Among 11 crystals of space group P-3m1, one with a formation energy of -0.4736 eV/atom, within 0.1000 eV/atom, is sought. The formation energy is obtained with r2SCAN in VASP 6.6.1, one candidate per run. The mean nearest-neighbour distance of each candidate is known from earlier calculations and is listed below.

| candidate | mean nearest-neighbour distance (Å) |
|---|---|
| Zr3SnPb2O9 | 2.193 |
| CaCd2Sb2 | 2.961 |
| W3Mo5N8 | 2.158 |
| PdIr5 | 2.707 |
| In3Te2S | 2.966 |
| Ge2PbTe3 | 3.046 |
| HfSiO4 | 1.735 |
| KAlMo2O8 | 1.858 |
| W2MoS9 | 2.323 |
| ScTlCu2O4 | 1.918 |
| HfMoC2 | 2.263 |

For crystals of space group P-3m1, earlier results link a larger mean nearest-neighbour distance with a higher formation energy in most cases. Candidates are picked on that basis.

HfMoC2 is calculated first and gives -0.2294 eV/atom. Above target. Next is W3Mo5N8, chosen for its smaller mean nearest-neighbour distance (2.158 Å), with the result -0.4586 eV/atom. This crystal meets the target, which ends the search.